This search looks through 11 crystals of space group P-1 for a density of 3.8 g/cm³, within 0.2 g/cm³. I ran PBEsol calculations in VASP 6.6.1 for one candidate after another.

Known mean atomic mass of the candidates:

```
candidate  mean atomic mass (u)
Na2ZnSnO4                  36.8
SrV2P4O14                  25.6
La3SiI5                   119.9
Rh2SbSe8                   87.2
Ta2NbWSe8                 105.9
Ta2NbWO8                   63.9
Ta2NbWS8                   74.6
CuH2SO5                    19.7
KLi3GeO4                   21.8
HfTaW2O8                   71.3
Nb4S5O5                    43.7
```

For crystals of space group P-1, earlier results show that a higher mean atomic mass mostly goes with a higher density, and I choose the next candidate on that basis. My first calculation was for KLi3GeO4. It gave 3.2 g/cm³. Since the value falls short of the target, I took SrV2P4O14, whose mean atomic mass is higher at 25.6 u. The result was 3.5 g/cm³. The result is below the target. Next came Na2ZnSnO4, with a higher mean atomic mass of 36.8 u, which gave 5.3 g/cm³. None of the candidates met the target of 3.8 g/cm³. From the search rule and the results of three runs, I expect the wanted crystal to have a mean atomic mass between 25.6 u and 36.8 u. No untried candidate lies in that interval. My closest result is 3.5 g/cm³, for SrV2P4O14.